Which biaxial strain in the (001) plane gives ZrHf2TiO8 (P2) a minimum direct gap of 3.165 eV, to within 0.020 eV? We find out by calculating with PBEsol in GPAW. The runs are limited to -2, -1, 0, +1 and +2 %, and nothing in between.

Our first try is at 0 %, and it comes out at 3.041 eV. That is too low, and one run doesn't tell us which way to go, so we try -2 % next, which gives 3.303 eV. We take a linear estimate through the last two runs: about -0.9 %. The nearest available setting, -1 %, gives 3.168 eV. That falls inside the tolerance around the target, and we are done after three runs.